Using rSCAN in GPAW, we search for the pressure at which the minimum direct gap of RbBr (rock salt) equals 5.260 eV, give or take 0.030 eV. Calculations are available only at 0, 1.5, 3 and 4.5 GPa, so the answer has to be one of these settings.

A first calculation at 0 GPa yields 4.828 eV. Starting from the end of the range gave a value that was too low. That leaves settings on one side only. With 1.5 GPa the result is 5.063 eV. A linear estimate based on the last two results gives about 2.8 GPa. The closest setting available is 3 GPa, and there the result is 5.245 eV. That is close enough to 5.260 eV, and the search stops after three runs.